Here the biaxial strain in the (001) plane is varied until the density of Sr2ZrRuO6 (I4/m) lies within 0.02 g/cm³ of 5.64 g/cm³. Every run uses PBEsol and the program Quantum ESPRESSO. We are restricted to the settings 0, +1.5, +3 and +4.5 %, since runs are possible at these and at no others.

We begin at 0 % and obtain 6.02 g/cm³. As the current value is too high and stretching a crystal usually lowers its density, the search moves to +1.5 %. This gives 5.89 g/cm³. The straight line through the last pair of points crosses the target at about +4.4 %, so the next run is at +4.5 %, the nearest setting. It yields 5.63 g/cm³. The value is now close enough to 5.64 g/cm³, and no further runs are needed.